For TiNbO4 (I-4m2), the strain along [110] under uniaxial stress that brings the uniaxial stress to -1.06 GPa within 0.20 GPa was sought through calculations with r2SCAN in VASP 6.6.1. Runs are restricted to the settings -1.6, -0.8, +0.8 and +1.6 %.

The calculation at +0.8 %, the first of the series, gave 0.99 GPa. Because more stretching needs more tensile stress, a value that is too high indicates on which side the next setting should lie. Accordingly, -1.6 % was tried, with a result of -1.90 GPa. A linear estimate from the last two runs places the target near -0.90 %. The run was made at -0.8 %, the closest setting available, and gave -0.97 GPa. With this, the target was reached to within the tolerance after three runs in total.

The runs described above are listed in the following table in the order in which they were performed.

```
strain (%)  uniaxial stress (GPa)
0.8                          0.99
-1.6                        -1.90
-0.8                        -0.97
```